## Targeting a given ionisation energy within films that contain sulfur

Which of 9 films that contain sulfur reaches an ionisation energy of 6.46 eV, to within 0.06 eV? Candidates are calculated in turn with PBE in Quantum ESPRESSO.

Earlier calculations provide the band gap of all candidates, as summarized below.

```
candidate	crystal structure	film	band gap (eV)
Cd5Se2S3(11-20)	R3m	6.4 Å	1.6
Mg4ZnS5(100)	C2/m	21.2 Å	1.4
SbAsTe2S(010)	C2/m	8.1 Å	1.0
K6Au6Ge3Se8S4(010)	–	10 Å, S at the surface	1.5
CdSnS3(11-20)	R-3	13.2 Å	0.9
CdZnS2(11-20)	P3m1	6.0 Å	2.2
Cd5Te2S3(100)	I-4m2	8.8 Å	1.1
InCuSeS(010)	Cc	12.2 Å	0.5
BaCSNCl(010)	P2_1/m	4.6 Å	4.2
```

Earlier results for films that contain sulfur show that those with a larger band gap mostly have a higher ionisation energy, and this guides the choice of candidates. First, Cd5Te2S3(100) is calculated, giving an ionisation energy of 5.31 eV. The value is too low, which points to a larger band gap. The next candidate, CdZnS2(11-20) at 2.2 eV, gives 6.12 eV. The next candidate, BaCSNCl(010), has a larger band gap of 4.2 eV, chosen because the last result was too low. Its result is 6.42 eV. This is the crystal that matches 6.46 eV, found after three runs.